This entry records the search for a crystal, among 15 crystals that contain titanium, with a Young's modulus of 225.61 GPa, within 10.00 GPa. The Young's modulus is calculated with PET-OMat-S in UPET 0.3.1, one candidate at a time.

The formation energy of each candidate is known from earlier calculations and is listed below.

| candidate | structure | formation energy (eV/atom) |
|---|---|---|
| ZrTiSi2Ge2 | P2 | -0.48 |
| TiCoCu2Se4 | I-42m | -0.41 |
| TiAlCoMo | F-43m | -0.02 |
| Ti4WCN4 | P3m1 | -1.06 |
| Sc3TiN4 | Pm-3m | -1.90 |
| ZrTiNi2Si4 | Pm | -0.57 |
| TiWCS | P-6m2 | -0.69 |
| TiMo3 | Pm-3n | 0.01 |
| ZrTi5N6 | P-3m1 | -1.76 |
| TiTaSiGe | Pm | -0.46 |
| TiAl6Mo | C2/m | -0.36 |
| TiRu2Mo | P4/mmm | -0.27 |
| Ti4AlCdC2 | P-6m2 | -0.66 |
| TiTa2C2 | R-3m | -0.76 |
| ZrTiSi3Ge | C222 | -0.49 |

Previous results for crystals that contain titanium suggest that the Young's modulus is mostly lower when the formation energy is higher, and the candidates are chosen accordingly.

1. Sc3TiN4 is taken as the starting candidate, and its Young's modulus is found to be 389.30 GPa.
2. Too high, so Ti4WCN4 is tried next, with a higher formation energy of -1.06 eV/atom. Its result is 379.55 GPa.
3. That is too high, so the next candidate has a higher formation energy: TiRu2Mo, at -0.27 eV/atom. It gives 276.33 GPa.
4. With the value too high, TiMo3 is chosen next for its higher formation energy of 0.01 eV/atom. The calculation returns 232.37 GPa.

The result is within the tolerance, and the search ends with this crystal.